At which thickness of a film with (101) faces does the band gap of Mg4SiGe (P4/mmm) come to 0.72 eV, within 0.02 eV? We answer this with r2SCAN runs in the unnamed plane-wave code. The only settings we can calculate are 3.6, 7.2, 10.9 and 14.5 Å.

At 3.6 Å the calculation returns 1.08 eV. The value from the first run, at an end of the range, is too high. The search therefore continues on the remaining side with 10.9 Å, and the result is 0.73 eV. This is within the tolerance, so the search stops here.